## Exercise: a search through crystals of three elements for a chosen maximum zone-centre phonon frequency without LO shift

In this exercise, we search 9 crystals of three elements for one with a maximum zone-centre phonon frequency without LO shift of 103.0 cm⁻¹, to within 10.0 cm⁻¹. Each candidate is calculated separately with PET-OMat-S in UPET.

The table below lists the mean nearest-neighbour distance for each candidate, taken from earlier calculations.

\begin{tabular}{lr}
\hline
candidate & mean nearest-neighbour distance (Å) \\
\hline
HfAgGe (I4/mmm) & 2.7155 \\
Ba2EuSi6 (P-3m1) & 2.6948 \\
Fe2Ni5Pt (Pmm2) & 2.5084 \\
GaSnTe2 (P4/mmm) & 3.0944 \\
ZnCd2Ge (F-43m) & 2.9904 \\
AlIn3N4 (Cm) & 2.0397 \\
VGe2B (P3m1) & 2.2176 \\
Mn6CuPt5 (Pmmm) & 2.6857 \\
CoCuS2 (R-3m) & 2.3507 \\
\hline
\end{tabular}

Earlier results tell us something useful here: among crystals of three elements, the maximum zone-centre phonon frequency without LO shift is mostly lower when the mean nearest-neighbour distance is larger. The choice of candidates follows this trend. We start with VGe2B. Its maximum zone-centre phonon frequency without LO shift is 447.6 cm⁻¹. We need a lower result, which points to a larger mean nearest-neighbour distance. ZnCd2Ge, with 2.9904 Å, gives 98.9 cm⁻¹. The result is within the tolerance, and this crystal is the one the search was after.